Tuning the mean nearest-neighbour distance of HfTi3 (Imm2) through the strain along [100] under uniaxial stress

At which strain along [100] under uniaxial stress does the mean nearest-neighbour distance of HfTi3 (Imm2) reach 2.8794 Å, within 0.0010 Å? Calculations with PBEsol in VASP 6.6.1 should answer this. Keep in mind that runs are restricted to -2.4, -1.2, 0, +1.2 and +2.4 %.

We start at +1.2 % and get 2.8765 Å. That falls short of the target. A second run at -1.2 % should show the direction, and it gives 2.8860 Å. Going by a straight line through the last two results, the target should be near +0.5 %. At 0 %, the nearest setting, we get 2.8817 Å. No available setting hits 2.8794 Å. It lies between the results of the neighbouring settings 0 % and +1.2 %, and both miss the tolerance. Closest is 0 % at 2.8817 Å. By linear interpolation, the target would be reached at about +0.5 %.

The table below lists every run so far, earliest first.

| strain (%) | mean nearest-neighbour distance (Å) |
|---|---|
| 1.2 | 2.8765 |
| -1.2 | 2.8860 |
| 0 | 2.8817 |